Strain along [0001] under uniaxial stress required for a chosen transverse strain in AlGaInN3 (P3m1)

We looked for the strain along [0001] under uniaxial stress that brings the transverse strain of AlGaInN3 (P3m1) to -0.51 % (tolerance 0.05 %), calculating with PBEsol in VASP 6.6.1. Only -2.4, -1.2, +1.2 and +2.4 % can be used as settings for the runs.

Starting at -1.2 %, we obtain 0.28 %. A crystal that is stretched in one direction usually shrinks across it, as is well established. With the value too high, the search moves to +2.4 % and obtains -0.49 %. Close enough to -0.51 %, so the search is complete.